Which of 8 crystals that contain cadmium has a minimum direct gap of 1.2 eV, within 0.1 eV? To answer this, we calculate the minimum direct gap of one candidate after another with r2SCANh in VASP. The crystal structures used here had previously been relaxed with PBEsol.

The table below gives the mean atomic mass of every candidate, which is known beforehand.

| candidate | mean atomic mass (u) |
|---|---|
| Cd5TeSe2S2 (I-4m2) | 91.2 |
| GaInCdO4 (R3m) | 51.6 |
| HgCdSe2 (Cm) | 117.7 |
| CdHgS2 (P-4m2) | 94.3 |
| Zn2Cd2TeSe2S (P3m1) | 84.1 |
| HgCdSe2 (P-4m2) | 117.7 |
| SrCd2As2 (P-3m1) | 92.5 |
| Mg3Zn4CdO8 (Pm) | 35.9 |

Among crystals that contain cadmium, a higher mean atomic mass has mostly gone together with a smaller minimum direct gap in earlier results. We use this tendency to choose among the candidates.

1. Starting with Cd5TeSe2S2, we obtain 1.5 eV.
2. The result exceeds the target. We therefore turn to HgCdSe2 (Cm), whose mean atomic mass is higher at 117.7 u, and obtain 0.6 eV.
3. A straight line through the last two results puts the target at a mean atomic mass of about 100.0 u. Of the remaining candidates, CdHgS2 comes nearest (94.3 u), and it gives 1.2 eV.

The value is within the tolerance of the target, and this crystal is the one sought.